# Finding the share of S replaced by Se that sets the density of Li2S (antifluorite)

Goal: the share of S replaced by Se where Li2S (antifluorite)'s density comes to 2.340 g/cm³, within 0.060 g/cm³. Calculations are done with PBEsol in Quantum ESPRESSO 7.5. The available settings are 0, 25, 50, 75 and 100 %, and no others.

The first run is at 25 %. It gives 2.038 g/cm³.
The result is too low. To find which way to go, the next run is at 50 %. It gives 2.361 g/cm³.
The value lies within the tolerance, so we stop.
Between the runs, the value would be exactly 2.340 g/cm³ at about 48.4 %.